This search goes through 9 crystals of the NiAs type to find an elastic constant C11 of 152.2 GPa, within 7.0 GPa. We calculate the elastic constant C11 with PBEsol in the unnamed plane-wave code for one crystal at a time. Earlier calculations provide the following values of the volume per atom for the candidates.

| candidate | volume per atom (Å³) |
|---|---|
| NiSe | 14.71 |
| AlRu | 13.72 |
| ScSe | 19.86 |
| RhPb | 20.25 |
| NbC | 10.99 |
| NbCu | 16.01 |
| NiS | 12.74 |
| NiTe | 17.68 |
| AuSn | 22.55 |

Among crystals of the NiAs type, a larger volume per atom mostly goes with a lower elastic constant C11, as earlier results show. The search uses this to choose its candidates.

1. We begin with NiS and obtain 207.9 GPa.
2. A larger volume per atom should bring the value down, so we try NiSe (14.71 Å³) and find 188.7 GPa.
3. A linear estimate from the last two results points to a volume per atom near 18.46 Å³. The closest remaining candidate is NiTe (17.68 Å³), which yields 180.6 GPa.
4. Since the value is too high, we choose RhPb, with a larger volume per atom of 20.25 Å³. The calculation gives 153.3 GPa.

The crystal thus fulfils the condition, and the search ends after four runs.